This section traces a search for the strain along [001] under uniaxial stress at which the volume per atom of Mg2SiO4 (spinel) equals 9.44 Å³, within 0.01 Å³, based on PET-OMAD-S calculations performed in UPET. Calculations are available only at the following settings: 0, +0.8, +1.6 and +2.4 %.

A first calculation at +1.6 % gives a value of 9.52 Å³.
The current value is too high, and the physics offers a clear guide here: stretching a crystal usually gives it more volume. Following this, the search turns to +0.8 %, where the value is 9.48 Å³.
A linear estimate from the last two results places the target near 0.00 %. We therefore run at 0 %, the closest available setting, and obtain 9.44 Å³.
This meets the target of 9.44 Å³ within the tolerance, which concludes the search after three runs.